The question for SiO2 (C222_1) is at which biaxial strain in the (001) plane its volume per atom reaches 15.162 Å³, within 0.030 Å³. I am answering it with PBEsol calculations in the unnamed plane-wave code. My runs are restricted to -1, -0.5, 0, +0.5 and +1 %.

At 0 % I get 15.300 Å³. The value so far was too high. Since stretching a crystal usually gives it more volume, I moved to -0.5 %, on the side this points to, and obtained 15.151 Å³. That is close enough to the target of 15.162 Å³, and the search ends here.